The question is which of 10 crystals of space group Fm-3m has a volume per atom of 11.39 Å³, within 1.00 Å³. I answer it by calculating the candidates one after another with SevenNet-0 in SevenNet. The mean atomic mass of each candidate is already known and is listed below.

```
candidate   mean atomic mass (u)
Cs2InCuBr6                    92
Ni3Pd                         71
K3LaI6                       102
Cs2InAuBr6                   106
Na2NbVO6                      29
Cs2InAgBr6                    97
Sr2ZrHfO6                     54
Rb2TeBrF6                     49
K3LaBr6                       74
Ca6SnPbO2                     60
```

To choose the next candidate, I relied on earlier results for crystals of space group Fm-3m: in these, a higher mean atomic mass mostly comes with a larger volume per atom.

First I calculated K3LaBr6, and the volume per atom is 44.34 Å³. Since the result is too high, I moved to Na2NbVO6, whose mean atomic mass is lower at 29 u. The result is 11.78 Å³. This is the crystal I was looking for, so the search ends after two runs.